The task is to find one of 11 crystals of space group C2/m whose transverse speed of sound is 1.597 km/s, within 0.100 km/s. The transverse speed of sound is obtained from calculations with PET-MAD-S 1.6 in UPET 0.3.1, made for a single candidate at a time.

Earlier calculations provide the volume per atom for every candidate, as collected below.

```
candidate   volume per atom (Å³)
HfNb3N4                    11.17
HfTa3C2                    14.28
Pb6Te3Se2S                 31.82
Al6CuRu2                   13.78
MgZn2C3N6                  10.66
Si3Ge                      20.76
Cu3AuSn4                   19.76
Y2Sc3N5                    12.69
Cd2P2O7                    12.46
NaCu3S2                    16.40
ZrTa5C6                    11.40
```

Earlier results for crystals of space group C2/m show that those with a larger volume per atom mostly have a lower transverse speed of sound. This guides the choice among the candidates.

1. Taking NaCu3S2 as the first candidate, we obtain a transverse speed of sound of 1.907 km/s.
2. As the last result is too high, we move to Cu3AuSn4, whose volume per atom is larger at 19.76 Å³, and obtain 1.753 km/s.
3. A straight line through the last two results puts the target at a volume per atom of about 23.16 Å³. Of the candidates left, Si3Ge comes nearest, with 20.76 Å³, and it gives 4.080 km/s.
4. The result for Si3Ge has moved away from the target, against the rule of thumb, so the volume per atom cannot be all that counts. The search nevertheless goes on. Being too high, this points towards a larger volume per atom. The candidate Pb6Te3Se2S, with a volume per atom of 31.82 Å³, gives 1.658 km/s.

That agrees with 1.597 km/s within the tolerance, so this crystal is the one we were looking for.